For Mo4Se7S (Cm), the mean nearest-neighbour distance depends on biaxial strain in the (100) plane. The aim is a value of 2.5079 Å, within 0.0010 Å. The calculations are done with PBE+D3(BJ) in VASP. The settings at which a calculation may be performed are restricted to 0, +0.8, +1.6 and +2.4 %.

At 0 %, the first run yields 2.4950 Å. So far the result was too low. It is known that stretching a crystal usually moves its atoms apart. That pointed to +1.6 % as the next setting. The run gave 2.5057 Å. The last change helped but fell short. Continue in the same direction to +2.4 %. There the value is 2.5113 Å. No setting meets the target of 2.5079 Å. The target lies between the results for +1.6 % and +2.4 %. These two settings are neighbours. Neither result is within the tolerance. The closest is +1.6 %, at 2.5057 Å. A straight line between the two results reaches 2.5079 Å at about +1.91 %.